For CoNiSi4 (R-3m), the question was which strain along [0001] under uniaxial stress would bring the mean nearest-neighbour distance to 2.2807 Å, within 0.0010 Å. Runs with PBEsol in VASP were made to settle it. The available settings were -1.5, -0.75, 0, +0.75 and +1.5 %, and no calculations were made between or beyond them.

We began at 0 % and obtained 2.2908 Å. Given a value that was too high, and given that stretching a crystal usually moves its atoms apart, the search moved to −0.75 %. The calculation returned 2.2856 Å. Treating the last two results as lying on a straight line gave an estimate of about −1.46 %, so the next run was made at −1.5 %, yielding 2.2806 Å. This fell within the tolerance, so the search was complete after three runs.